The aim is to find, among 11 crystals that contain lithium, a crystal with a formation energy of -0.173 eV/atom, accepted within 0.040 eV/atom. Each candidate is calculated separately with PBEsol, using VASP.

The search is guided by the mean atomic mass, which is known for each candidate and listed here.

| candidate | structure | mean atomic mass (u) |
|---|---|---|
| KLiMoO4 | Cm | 29 |
| LiSnN | P6_3mc | 47 |
| Li4AsF | R-3m | 20 |
| Li2CdSiSe4 | I-4 | 59 |
| LiAgP2Se6 | C2 | 65 |
| RbLiSe2 | P6_3/mmc | 63 |
| LiAg2Cl6 | P321 | 48 |
| LiLaAu4Ge4 | P4mm | 122 |
| LiAg2PS4 | I-42m | 48 |
| Li3N | P6/mmm | 9 |
| LiIn2 | CdI2 type | 79 |

Among crystals that contain lithium, a higher mean atomic mass has mostly gone with a higher formation energy in earlier results. This trend guides the choice of candidates. The search begins with LiSnN, which gives -0.294 eV/atom. The result is below the target. The search therefore moves to a crystal with a higher mean atomic mass, Li2CdSiSe4 (59 u), which gives -0.800 eV/atom. Contrary to the rule of thumb, Li2CdSiSe4 lies further from the target than the previous candidate. This shows that the mean atomic mass is not the only factor, and the search goes on. Since the value is too low, a candidate with a higher mean atomic mass is chosen next. This is LiIn2, whose mean atomic mass is 79 u, and its result is -0.169 eV/atom. The search is complete after three runs, because this crystal matches the target within the tolerance.